Adjusting the pressure to reach a target volume per atom in MgAg2 (Cmcm)

I looked for the pressure at which MgAg2 (Cmcm) has a volume per atom of 15.901 Å³, allowing 0.090 Å³ either way, using PBEsol in VASP 6.6.1. The calculations can only be carried out at 0, 4, 8 and 12 GPa, so the answer is limited to these settings.

I began at 0 GPa, which gave 17.224 Å³. It is known that pressure lowers the volume per atom. As the value was too high, the next run used 4 GPa, and the result was 16.525 Å³. Drawing a straight line through the last two results, one arrives at about 7.6 GPa. The closest setting available is 8 GPa, and it gave 15.964 Å³. The target is therefore reached at 8 GPa, where the value is 15.964 Å³. This required three runs.